The question is which pressure gives La2O3 (P-3m1) a mean nearest-neighbour distance of 2.3780 Å, to within 0.0020 Å. I answered it with PBEsol+D3(BJ) calculations in GPAW. Runs are only available at 0, 2.5, 5, 7.5 and 10 GPa.

A first run at 0 GPa gives 2.4068 Å. Pressure usually brings the atoms closer together. With the current value too high, that points to 5 GPa, and the run there gives 2.3861 Å.

A straight line through the last two runs reaches the target at about 7.0 GPa. The nearest available setting is 7.5 GPa, which gives 2.3770 Å. That is close enough, so the search stops after three runs.